### Tuning the lattice parameter a of B2SbAs (P-4m2) by share of Sb replaced by Bi

At what share of Sb replaced by Bi does the lattice parameter a of B2SbAs (P-4m2) equal 3.6332 Å to within 0.0040 Å? This is determined by PBE calculations in GPAW 26.7.0. Only the settings 0, 25, 50, 75 and 100 % can be computed.

The search begins at 75 %, where the value obtained is 3.6148 Å.

Since the result lies below the target and one run fixes no direction, a further run is made at 25 %. It yields 3.5793 Å.

The previous step went the wrong way. Reversing direction, a run at 100 % gives 3.6321 Å.

The tolerance is met, and no further runs are needed. The search took three runs.